The target is a work function of 5.08 eV, with a tolerance of 0.06 eV. There are 11 films with (101) faces to choose from. Each work function comes from a PBEsol calculation in the unnamed code.

Each candidate has a known mean nearest-neighbour distance from previous calculations. The table shows these values.

| candidate | crystal structure | film | mean nearest-neighbour distance (Å) |
|---|---|---|---|
| Mg2Pt(101) | I4/mcm | 6.3 Å | 2.616 |
| W2SiGe3(101) | – | 12 Å, Si at the surface | 2.628 |
| Th2Al(101) | I4/mcm | 4.5 Å | 3.057 |
| KFe2As2(101) | I4/mmm | 3.6 Å | 2.505 |
| Cu2PS4(101) | I-42m | 13.8 Å | 2.103 |
| Zr2Rh(101) | I4/mcm | 6.3 Å | 2.660 |
| Y2BiO2(101) | I4/mmm | 3.7 Å | 2.329 |
| Sc3AuRu2(101) | P4/mmm | 12.3 Å | 2.660 |
| Cu2Ag3(101) | P4/nmm | 5.6 Å | 2.608 |
| TaNbIr2(101) | – | 9 Å, Ta at the surface | 2.684 |
| NiRuSi4(101) | P4/mmm | 12.7 Å | 2.306 |

Earlier results for films with (101) faces show a trend. Those with a larger mean nearest-neighbour distance mostly have a smaller work function. This trend guides the choice of candidates.

For Cu2PS4(101), the first candidate, the work function is 5.69 eV. The value exceeds the target. The search moves to a larger mean nearest-neighbour distance. NiRuSi4(101) has 2.306 Å and gives 5.04 eV. The search is complete after two runs. This crystal meets the target.